The search covers 13 crystals of space group P2/m. The goal is an effective hole mass within 0.04 mₑ of 0.69 mₑ, computed with PBEsol in VASP for one candidate after another.

Earlier calculations give the minimum direct gap of each candidate:

```
candidate    minimum direct gap (eV)
NaLaMg4Sb4                      0.49
NaLaMg4As4                      0.83
HfGe4SnO8                       1.56
Cd4SiGeO8                       0.79
RbYMg4As4                       0.82
Sc2AlInN4                       1.43
AgAu7O4                         0.72
Cu7AuO4                         0.40
NaLaMg4P4                       0.92
NaLaMg4Bi4                      0.48
CaYScTe2Se2                     0.50
Si3SnO8                         2.98
Si5Ge                           0.57
```

In earlier results on crystals of space group P2/m, the effective hole mass was mostly larger for those with a larger minimum direct gap. This trend guides the choice.

1. The first calculation, for NaLaMg4Bi4, gives an effective hole mass of 0.16 mₑ.
2. The value is too low. Moving to a larger minimum direct gap, we take Sc2AlInN4, whose minimum direct gap is 1.43 eV, and obtain 0.42 mₑ.
3. The last result is below the target, so HfGe4SnO8 follows, whose minimum direct gap of 1.56 eV is larger. It yields 1.23 mₑ.

The search is complete without a hit. Its guiding rule, applied to the results, places the minimum direct gap of the wanted crystal between 1.43 eV and 1.56 eV. All untried candidates fall outside this window. The closest value, 0.42 mₑ, was found for Sc2AlInN4.